**Notes on shear strain between [001] and [110] and the target mean nearest-neighbour distance of LiAu (CsCl type)**

The mean nearest-neighbour distance of LiAu (CsCl type) should come to 2.616 Å (tolerance 0.002 Å). The shear strain between [001] and [110] is varied, and each setting is calculated with PBEsol in ABINIT. We can set up runs at 0, +1.2, +2.4 and +3.6 % and at no other setting.

Starting at 0 %, the calculation gives 2.647 Å.
With the first run at the end of the range and the result too high, the search can only go one way. +2.4 % comes next and gives 2.617 Å.
This meets the target of 2.616 Å. Search ends.